The question is at which biaxial strain in the (0001) plane the volume per atom of Ba2LaSbO6 (R-3) reaches 16.57 Å³, within 0.02 Å³. Calculations with PET-OMat-S in UPET answer it. Only the settings -1.5, -1, -0.5 and 0 % are available for runs.

At -1.5 %, the first run gives 16.38 Å³. The last result was too low. It follows from physics that stretching a crystal usually gives it more volume. The search accordingly proceeds to -1 %. The run gives 16.45 Å³. By a straight line through the last two points, the target lies near -0.14 %. 0 % is the nearest setting available. It yields 16.60 Å³. Between -1 % and 0 % the result crosses the target. The run at -0.5 % falls in this interval. It yields 16.52 Å³. The settings -0.5 % and 0 % are neighbours in the range. The target of 16.57 Å³ lies between their results. Neither result is within the tolerance. The closer one is 0 %, with 16.60 Å³. A straight line between the two results reaches the target at about -0.19 %.